## A computational search of crystals that contain bismuth for a specified elastic constant C12

The elastic constant C12 is to be calculated, candidate by candidate, for 13 crystals that contain bismuth until one matches 133.0 GPa within 4.0 GPa. All runs use SevenNet-0+D3(BJ) in SevenNet. Earlier calculations give the formation energy of each candidate:

```json
[
  {"candidate": "ScGa2BiO6", "structure": "R3", "formation energy (eV/atom)": -2.17},
  {"candidate": "In2BiSb", "structure": "P-4m2", "formation energy (eV/atom)": 0.04},
  {"candidate": "In4BiSb3", "structure": "P-4m2", "formation energy (eV/atom)": 0.00},
  {"candidate": "Sc3BiO6", "structure": "R3", "formation energy (eV/atom)": -3.06},
  {"candidate": "Cs4TaBiF12", "structure": "P-3m1", "formation energy (eV/atom)": -2.94},
  {"candidate": "LaGa2BiO6", "structure": "R3", "formation energy (eV/atom)": -2.21},
  {"candidate": "LiBiO3", "structure": "R-3c", "formation energy (eV/atom)": -1.30},
  {"candidate": "KLiBi2O6", "structure": "R3", "formation energy (eV/atom)": -1.22},
  {"candidate": "NaBiAsBr", "structure": "R3m", "formation energy (eV/atom)": -0.77},
  {"candidate": "Bi5AsTe3Se3", "structure": "P3m1", "formation energy (eV/atom)": -0.22},
  {"candidate": "Bi5SbSe6", "structure": "P3m1", "formation energy (eV/atom)": -0.33},
  {"candidate": "Bi2TeSe", "structure": "P3m1", "formation energy (eV/atom)": -0.29},
  {"candidate": "LiBiO3", "structure": "R-3", "formation energy (eV/atom)": -1.31}
]
```

The choice of the next candidate follows a trend seen in earlier results for crystals that contain bismuth: a higher formation energy mostly accompanies a lower elastic constant C12. We start with In4BiSb3, which gives 29.9 GPa. The result falls short of the target. We turn to LaGa2BiO6, whose formation energy is lower at −2.21 eV/atom, and obtain 128.7 GPa. The value is too low. Next comes Cs4TaBiF12, with a lower formation energy of −2.94 eV/atom, giving 10.9 GPa. Against expectation, the value for Cs4TaBiF12 moved away from the target, showing that formation energy is not all that counts. To raise the result, the search moves to a lower formation energy with Sc3BiO6 (−3.06 eV/atom), which gives 131.3 GPa. This is the crystal sought, and the search ends after four runs.